We search for the biaxial strain in the (001) plane that brings the strain normal to the plane of ZnO (rock salt) to 2.3 %, allowing 0.2 %, using PET-OMat-S in UPET 0.3.1. We can run the calculation at -1.6, -0.8, +0.8 and +1.6 %, but not at any other setting.

The search begins at +1.6 %, which gives -2.0 %. Setting -0.8 % is tried next and gives 1.1 %. The choice follows from the last result being too low, since a crystal that is stretched in a plane usually gets thinner across it. The straight line through the last two results meets the target at roughly -1.73 %. Running at the nearest setting, -1.6 %, gives 2.2 %. This is within the tolerance, so the search stops here.